This search aimed to find, among 10 crystals of space group P-3m1 that contain tungsten, one whose density of states near the Fermi level came within 0.020 states/eV per atom of 0.809 states/eV per atom. Each candidate was calculated in turn with r2SCAN using VASP. Relaxation of the crystal structures had been carried out beforehand with PBE.

The search made use of the mean atomic mass, known for every candidate, as listed in the following table.

```
candidate  mean atomic mass (u)
VWAs2                      96.2
CrW2                      139.9
Cs2TiWI6                  125.9
TaW2                      182.9
HfW2N3                     98.0
Nb2WC3                     67.6
WMoN2                      77.0
Cs2TiWCl6                  71.0
Co2NiW3                   121.3
Hf4W2BN                   138.3
```

In selecting candidates, I relied on the trend found earlier for crystals of space group P-3m1 that contain tungsten: those with a higher mean atomic mass mostly showed a higher density of states near the Fermi level.

For the first candidate, WMoN2, the calculation gave a density of states near the Fermi level of 0.429 states/eV per atom. Since the result was too low, the next candidate was chosen with a higher mean atomic mass. This was CrW2 (139.9 u), which gave 0.802 states/eV per atom. With this result the crystal being looked for had been found, after two runs.